Calculations with r2SCAN in the unnamed plane-wave code are used to find out which biaxial strain in the (0001) plane brings the volume per atom of KLiTa2O6 (R3) to 12.536 Å³, to within 0.030 Å³. Calculations can only be carried out at the following settings: -1.5, -0.75, 0, +0.75 and +1.5 %.

The search starts at −0.75 %, where the result is 12.208 Å³. At this stage the value is too low. Since stretching a crystal usually gives it more volume, the search moved to 0 %, and the calculation there gave 12.369 Å³. Following a straight line through the last two points, the target should be reached at about +0.78 %. At +0.75 %, the closest setting available, the result is 12.522 Å³. This meets the target of 12.536 Å³ within the tolerance, and the search ends.